## Finding the biaxial strain in the (0001) plane that gives Al3GaS6 (R3) a target density

The search looks for the biaxial strain in the (0001) plane that brings the density of Al3GaS6 (R3) to 3.16 g/cm³ within 0.01 g/cm³, using PBE calculations in VASP. The available settings are -0.8, 0, +0.8 and +1.6 %. Runs at other settings are not possible.

The search starts at +1.6 % with a result of 3.13 g/cm³. It is known that stretching a crystal usually lowers its density. As the value so far is too low, 0 % is chosen next and yields 3.20 g/cm³. A straight line through the last two runs reaches the target at about +0.91 %. The nearest available setting, +0.8 %, gives 3.16 g/cm³. With this result inside the tolerance, the search for 3.16 g/cm³ is complete.